The goal is a density of states near the Fermi level of 0.752 states/eV per atom, within 0.030 states/eV per atom, found among 11 films that contain ruthenium. The density of states near the Fermi level of each candidate is calculated in turn with r2SCAN in the unnamed plane-wave code.

Here is the mean nearest-neighbour distance of each candidate, from earlier calculations.

| candidate | crystal structure | film | mean nearest-neighbour distance (Å) |
|---|---|---|---|
| Al2CoRu(110) | Heusler | 6.2 Å | 2.4927 |
| Zn3Ru(100) | I4/mmm | 3.7 Å | 2.4808 |
| PtRu2(010) | Immm | 5.7 Å | 2.6214 |
| Al3Ru4Mo(100) | I4/mmm | 8.5 Å | 2.5377 |
| RuWN(100) | P4/nmm | 7.0 Å | 2.1788 |
| TiAlRu2(110) | P4/mmm | 6.4 Å | 2.5610 |
| RuMo(11-20) | WC type | 6.8 Å | 2.5825 |
| Al5Ni2PtRu2(110) | P4/mmm | 6.4 Å | 2.4856 |
| Al3NiRu(100) | I4mm | 6.1 Å | 2.4325 |
| SrRu2As2(100) | I4/mmm | 8.3 Å | 2.5730 |
| Ru2Mo(110) | C2/m | 10.5 Å | 2.5399 |

Earlier results for films that contain ruthenium show that those with a larger mean nearest-neighbour distance mostly have a higher density of states near the Fermi level. We use this to choose the next candidate.

We start with PtRu2(010) and get 1.343 states/eV per atom. That is above the target. A crystal with a smaller mean nearest-neighbour distance should help, so Al3NiRu(100) (2.4325 Å) is next, giving 0.459 states/eV per atom. The linear estimate is a mean nearest-neighbour distance of about 2.4951 Å. Al2CoRu(110), whose mean nearest-neighbour distance is 2.4927 Å, comes nearest and gives 0.666 states/eV per atom. Drawing a straight line through the last two results, the target should lie near a mean nearest-neighbour distance of 2.5177 Å. The closest remaining candidate is Al3Ru4Mo(100) (2.5377 Å), which gave 0.660 states/eV per atom. This time the mean nearest-neighbour distance misled, and the result for Al3Ru4Mo(100) moved away from the target. The search goes on. Since the result is too low, we turn to SrRu2As2(100), which has a larger mean nearest-neighbour distance (2.5730 Å). It gives 0.747 states/eV per atom. This crystal meets the target, and we stop.